Here the question is which crystal among 9 crystals that contain palladium reaches a Fermi velocity of 4.738 ×10⁵ m/s, within 0.090 ×10⁵ m/s. We calculate the Fermi velocity candidate by candidate with WC in Quantum ESPRESSO. All calculations start from structures that were relaxed with PBEsol in a previous step.

For each candidate we already know the mean atomic mass, as listed below.

| candidate | mean atomic mass (u) |
|---|---|
| Co2NiPd (P4/mmm) | 71 |
| FeNiPd2 (P2/m) | 82 |
| MnCoPdPt (P4mm) | 104 |
| FePd (P4/mmm) | 81 |
| NiAuPdSn (P3m1) | 120 |
| Co2PdPt (C2/m) | 105 |
| PdPtSi (I-4m2) | 110 |
| Ni3Pd (Cmmm) | 71 |
| Ni2PdPt (C2/m) | 105 |

Among crystals that contain palladium, earlier results show that the Fermi velocity is mostly higher when the mean atomic mass is higher, which gives us a sensible order in which to test the candidates.

We start with Ni3Pd, whose Fermi velocity comes out as 2.411 ×10⁵ m/s.

Because the value is below the target, we look for a higher mean atomic mass and take MnCoPdPt (104 u). Its result is 3.203 ×10⁵ m/s.

The result lies below the target. Following the rule of thumb, we pick a crystal whose mean atomic mass is higher, namely NiAuPdSn (120 u), and obtain 4.801 ×10⁵ m/s.

That makes this crystal the one sought, and no further candidates need to be checked.